Target: a minimum direct gap of 1.953 eV, within 0.100 eV, among 11 crystals that contain oxygen. Candidates were calculated one by one with LDA+U in SIESTA. The crystal structures had been relaxed beforehand with PBEsol. Each candidate's mean atomic mass, already known, is given below.

```
candidate  structure  mean atomic mass (u)
ZrTiPb2O6       P4mm                 64.95
Al2AsPO8         I-4                 23.99
Sr2ZrTiO6       Amm2                 41.03
ZrTiO4          P2/c                 33.85
ZrTiO4        I4_1md                 33.85
Li2TaVO6         R-3                 34.18
CaSO4           Cmcm                 22.69
ZrGeO4          P2/c                 37.98
ZrHfO4          R-3m                 55.62
TaSbO5          I4mm                 54.67
NiCO3           R-3c                 23.74
```

Earlier results for crystals that contain oxygen suggest that the minimum direct gap is mostly smaller where the mean atomic mass is higher, and the search uses this as a guide.

First up is Al2AsPO8: its minimum direct gap comes out at 4.529 eV. Above the target, hence a higher mean atomic mass: TaSbO5, with 54.67 u, gives 1.885 eV. This crystal matches the target of 1.953 eV, and the search stops.